Sought: the biaxial strain in the (001) plane at which SnPbSeS (Pm) has a band gap of 0.8 eV, within 0.1 eV. Calculations with GLLB-SC in GPAW 26.7.0. Crystal structures relaxed with rev-vdW-DF2 before these calculations. Only the settings -3, -2, -1 and 0 % are available for runs.

At −2 %: 1.0 eV. Too high. One run does not show which way to go, so a second run at 0 %: 1.3 eV.

The last two runs, joined by a straight line, put the target near −3.3 %. At −3 %, the closest setting available: 0.7 eV. The search is complete after three runs, as this result lies within tolerance.

All runs, in the order made:

| strain (%) | band gap (eV) |
|---|---|
| −2 | 1.0 |
| 0 | 1.3 |
| −3 | 0.7 |